At which biaxial strain in the (0001) plane does the minimum direct gap of GaAs (wurtzite) reach 0.438 eV, within 0.005 eV? Calculations with PBEsol in GPAW 26.7.0 can answer this. Runs were possible at a fixed set of settings only. These were -1.5, -0.75, 0, +0.75 and +1.5 %.

The search begins at 0 %, with a result of 0.385 eV. This falls short of the target. A single run cannot show the trend, so we test -0.75 %. It gives 0.426 eV. This is closer, but not there yet. We push on to -1.5 % and get 0.453 eV. So the search stops here. The results for -1.5 % and -0.75 %, which are neighbours, enclose 0.438 eV. Still, neither is within the tolerance. The closer result belongs to -0.75 %: 0.426 eV. A straight line between the two would meet the target at about -1.08 %.